A crystal with a chosen Young's modulus among crystals that contain indium

Aim: find which of 10 crystals that contain indium has a Young's modulus of 127.12 GPa, within 7.00 GPa. The Young's modulus is calculated with PET-MAD-S 1.6 in UPET, one candidate at a time.

The mean nearest-neighbour distance of every candidate is known from earlier calculations:

| candidate | structure | mean nearest-neighbour distance (Å) |
|---|---|---|
| Y3Al2InN6 | P3m1 | 2.07 |
| Y2InN3 | Immm | 2.39 |
| Al3GaInSb5 | R3m | 2.68 |
| InBBiAs | R3m | 2.29 |
| InPd2 | P6_3/mmc | 2.68 |
| InCu4Sn | F-43m | 2.66 |
| La3Ga2InPt3 | Amm2 | 2.84 |
| In4Sb2AsP | P222 | 2.67 |
| In2Cu2Te3S | C2 | 2.47 |
| YScIn2N4 | Pmmm | 2.31 |

Earlier results for crystals that contain indium show a trend. Those with a larger mean nearest-neighbour distance mostly have a lower Young's modulus. This guides the choice of candidates.

The first candidate, In2Cu2Te3S, gives 54.10 GPa. Too low. So the next candidate has a smaller mean nearest-neighbour distance. This is InBBiAs, at 2.29 Å. Result: 90.44 GPa. A linear estimate places the target near a mean nearest-neighbour distance of 2.11 Å. The next candidate is Y3Al2InN6 (2.07 Å), the closest of those remaining, with a result of 125.67 GPa. Y3Al2InN6 gives 125.67 GPa. This meets the target of 127.12 GPa, after three runs.